I wanted to find the biaxial strain in the (010) plane at which the effective hole mass of W3MoS8 (Pmm2) reaches 0.70 mₑ, within 0.01 mₑ, using PBE+D3(BJ) calculations in VASP. My runs are restricted to a fixed set of settings, namely -0.8, 0, +0.8 and +1.6 %.

I began with a run at +1.6 %, which gave 0.61 mₑ. Because the first result was too low at the extreme setting, only one side of the range is left to search. I took 0 % next and obtained 0.66 mₑ. From a straight line through the last two runs I expected the target near −1.28 %. The run at −0.8 %, the nearest setting, gave 0.70 mₑ. With 0.70 mₑ at −0.8 %, the target of 0.70 mₑ is met after three runs.

The following table gives each run I performed, in the order in which it was done.

| strain (%) | hole mass (mₑ) |
|---|---|
| 1.6 | 0.61 |
| 0 | 0.66 |
| −0.8 | 0.70 |